We look for the biaxial strain in the (100) plane that gives SnSiO4 (Cmmm) a band gap of 1.674 eV, within 0.030 eV. Each run is a PBE calculation in SIESTA. Runs were possible at a fixed set of settings only. These were -1.6, -0.8, 0, +0.8 and +1.6 %.

We start at +0.8 %. The result is 1.284 eV. This falls short of the target. A single run cannot show the trend, so we test -0.8 %. It gives 1.539 eV. A straight line through the last two runs hits the target at about -1.65 %. The nearest available setting is -1.6 %. It gives 1.663 eV. That is within the tolerance, and the search ends.